### Finding the strain along [001] under uniaxial stress that gives HfN (rock salt) the wanted Drude plasma energy

I looked for the strain along [001] under uniaxial stress at which HfN (rock salt) has a Drude plasma energy of 9.17 eV, allowing 0.01 eV either way, using optB86b-vdW in VASP 6.6.1. Please keep in mind that the runs are restricted to 0, +1, +2 and +3 %.

The calculation at 0 %, the first of the series, gave 9.20 eV. With the extreme setting of the first run giving too high a result, every remaining candidate lay on a single side of it. Of these, +1 % was tried next, and the calculation returned 9.17 eV. With this result the target is met within the tolerance, after two runs.